Using VASP 6.6.1 with r2SCAN, we locate the biaxial strain in the (001) plane at which Si3GeC2 (Cc) reaches a band gap of 0.344 eV to within 0.007 eV. The available settings are limited to -2.4, -1.2, 0, +1.2 and +2.4 %.

We start at 0 % and obtain 0.429 eV.
The value exceeds the target. To find the direction, we run a second calculation at -1.2 %, which gives 0.390 eV.
A linear estimate from the last two runs places the target near -2.6 %. We run the closest available setting, -2.4 %, and obtain 0.342 eV.
This satisfies the tolerance, and the search concludes.